Calculations with MACE-MPA-0, run in MACE, are used here to find which of 12 crystals of space group Cm has a mean nearest-neighbour distance of 2.622 Å, within a tolerance of 0.030 Å, testing one candidate at a time.

We already know the mean atomic mass of all candidates. The table lists it.

| candidate | mean atomic mass (u) |
|---|---|
| Ga2B3P3N2 | 29 |
| Mg5HgTe3Se2S | 75 |
| YAl4InN6 | 33 |
| ZnHg3Se2S2 | 111 |
| La2Al6AuPt | 83 |
| Al2Ga3InP6 | 47 |
| VCoNiRuSi8 | 41 |
| LaScTa2S8 | 67 |
| Y2TaSbO8 | 51 |
| Al4InBN6 | 26 |
| Ga2Cd3SnO8 | 52 |
| AlGa3In2As5P | 73 |

In earlier results for crystals of space group Cm, the mean atomic mass and the mean nearest-neighbour distance have mostly risen together, so that a higher mean atomic mass meant a larger mean nearest-neighbour distance. The search follows this trend. We start with VCoNiRuSi8. Its mean nearest-neighbour distance is 2.331 Å. To bring the value up toward the target, we take LaScTa2S8, with a higher mean atomic mass of 67 u. Its result is 2.425 Å. The result is below the target. Turning to a crystal with a higher mean atomic mass, we pick La2Al6AuPt (83 u) and get 2.643 Å. The value now falls within the accepted range around the target, so this is the crystal the search was after.